Selecting among crystals that contain tin by minimum direct gap

Using HSE06@PBE in GPAW, we calculate the minimum direct gap of 12 crystals that contain tin one by one until a value of 1.015 eV, within 0.090 eV, is found. The crystal structures had been relaxed with rev-vdW-DF2 before these calculations. The mean atomic mass of each candidate is already known and is listed below.

```
candidate         mean atomic mass (u)
GeSnO2 (Pmm2)                     55.8
BaSnO2 (P4/nmm)                   72.0
ZnSn7S8 (Cm)                      72.1
PtSnSe2S2 (P2/m)                  89.3
SnIBr (P3m1)                     108.5
GeSnO2 (Aem2)                     55.8
SnPbSeS (Pm)                     109.2
Sn2O3 (Cmcm)                      57.1
CdSnO2 (Cm)                       65.8
GeSnTe2 (P2_1/m)                 111.6
CaSn3O4 (Cm)                      57.5
CdSnF4 (R-3m)                     51.2
```

Among crystals that contain tin, a higher mean atomic mass mostly goes with a smaller minimum direct gap, according to earlier results. The search uses this trend.

For CdSnO2, the first candidate, the minimum direct gap comes out as 2.114 eV. This is above the target, so a crystal with a higher mean atomic mass is next: ZnSn7S8, with 72.1 u. It gives 1.248 eV. Since the result exceeds the target, the next candidate has a higher mean atomic mass. This is PtSnSe2S2 (89.3 u), which gives 0.973 eV. This crystal meets the target, and no further candidates are examined.